At what strain along [001] under uniaxial stress does the minimum direct gap of TaPb2AsO6 (Amm2) come to 1.454 eV, within 0.020 eV? Calculations with revPBE in SIESTA will settle this. The geometry of each crystal comes from an earlier relaxation with PBEsol. We should keep in mind that runs can only be made at the following settings: -2, -1, 0, +1 and +2 %.

Starting at 0 %, we find 1.534 eV. The result lies above the target, and one run alone does not tell us the direction. At +2 % we get 1.693 eV. A straight line through the last two runs reaches the target at about -1.0 %. The nearest available setting is -1 %, and it gives 1.456 eV. This result is within the tolerance, so the search is finished.